# Biaxial strain in the (001) plane and the minimum direct gap of Rb2S (antifluorite)

We seek the biaxial strain in the (001) plane at which Rb2S (antifluorite) has a minimum direct gap of 3.379 eV, within 0.006 eV. The answer comes from HSE06@PBE calculations in GPAW. The crystal structures had been relaxed with PBE before these calculations. Only the settings -3, -2, -1 and 0 % are available for runs.

At -1 %, the first run yields 3.292 eV. The result falls short of the target. We need a second point to find the direction. At 0 % we get 3.248 eV. A linear estimate from the last two runs points to about -3.0 %. We run the closest setting, -3 %, and get 3.377 eV. This matches the target within the tolerance, so the search ends after three runs.

The runs are collected below in the order in which they were done.

| strain (%) | minimum direct gap (eV) |
|---|---|
| -1 | 3.292 |
| 0 | 3.248 |
| -3 | 3.377 |